**Screening crystals of space group Pmma for a particular band gap**

Which of 12 crystals of space group Pmma has a band gap of 3.50 eV, within 0.10 eV? The band gap is calculated with HSE06 in VASP, one candidate at a time. The geometries were not optimised in these calculations but taken from an earlier relaxation with PBEsol. The candidates are listed below together with their mean atomic mass, which is known beforehand.

```json
[
  {"candidate": "Te", "mean atomic mass (u)": 127.6},
  {"candidate": "Na2Mg2SbAs", "mean atomic mass (u)": 48.5},
  {"candidate": "ZrTiO4", "mean atomic mass (u)": 33.8},
  {"candidate": "RbAuTe", "mean atomic mass (u)": 136.7},
  {"candidate": "ScInN2", "mean atomic mass (u)": 46.9},
  {"candidate": "Pb2TeSe", "mean atomic mass (u)": 155.2},
  {"candidate": "TiGeO4", "mean atomic mass (u)": 30.7},
  {"candidate": "Sr6GeSnO2", "mean atomic mass (u)": 74.9},
  {"candidate": "CsAuTe", "mean atomic mass (u)": 152.5},
  {"candidate": "HfTiO4", "mean atomic mass (u)": 48.4},
  {"candidate": "BaSrTi2O6", "mean atomic mass (u)": 41.7},
  {"candidate": "KNaLi2Te2", "mean atomic mass (u)": 55.2}
]
```

For crystals of space group Pmma, earlier work suggests a general tendency: where the mean atomic mass is higher, the band gap is mostly smaller. The search makes use of this.

The search starts with KNaLi2Te2, which gives 2.82 eV. Since the value is too low, the next candidate should have a lower mean atomic mass. ZrTiO4, with 33.8 u, gives 3.50 eV. With this value close to 3.50 eV, the search has found its crystal after two runs.